# Locating the pressure at which WMoO6 (Cmm2) attains a given volume per atom

Using PET-OMAD-S in UPET 0.3.1, we determined the pressure required for the volume per atom of WMoO6 (Cmm2) to equal 13.472 Å³ within 0.040 Å³. Runs are available at 0, 3, 6 and 9 GPa and at no other settings.

The first calculation, at 9 GPa, gave 13.239 Å³.

The next setting, 6 GPa, was selected on physical grounds: the value so far was too low, and pressure lowers the volume per atom. This run gave 13.450 Å³. With this value inside the tolerance, the search was concluded.